We determine the biaxial strain in the (110) plane at which the strain normal to the plane of CaLaSn6 (P4/mmm) reaches 0.97 %, within 0.20 %, using PET-OMAD-S calculations in UPET 0.3.1. Calculations are available only at -2, -1, +1 and +2 %.

The first run, at +1 %, gives -0.84 %. The value so far is too low. Since a crystal that is stretched in a plane usually gets thinner across it, the next run used -2 %, which gave 1.99 %. A straight line through the last two runs reaches the target at about -0.9 %. The nearest available setting, -1 %, gives 0.93 %. This result lies within the tolerance, which ends the search after three runs.